## Screening of crystals that contain sulfur for a given effective electron mass

Calculations with GLLB-SC in GPAW are used to find which of 10 crystals that contain sulfur has an effective electron mass of 0.174 mₑ to within 0.010 mₑ, treating one candidate at a time. Prior to these calculations, the structures had been relaxed with PBEsol.

The band gap of each candidate is known from earlier calculations and is listed below.

| candidate | structure | band gap (eV) |
|---|---|---|
| MgZnCd2Te2S2 | P1 | 2.5 |
| MgZn5S6 | P3m1 | 3.9 |
| Zn5CdTe2S4 | Cm | 1.6 |
| Mg3Te2S | P3m1 | 3.6 |
| SiSnS4 | I-4 | 3.8 |
| BaCuSF | P4/nmm | 3.1 |
| CdGePbS4 | I-4 | 3.4 |
| MgCdSeS | R3m | 3.2 |
| MgCd2S3 | P3m1 | 3.1 |
| Zn3Se2S | P3m1 | 2.5 |

Among crystals that contain sulfur, earlier results indicate that a larger band gap mostly goes with a larger effective electron mass. The search uses this as a guide. Beginning with BaCuSF, the calculation yields an effective electron mass of 0.436 mₑ. This is above the target, so a crystal with a smaller band gap is taken next. The choice is MgZnCd2Te2S2, whose band gap is 2.5 eV, and it gives 0.167 mₑ. The crystal thus meets the target of 0.174 mₑ, and the search concludes.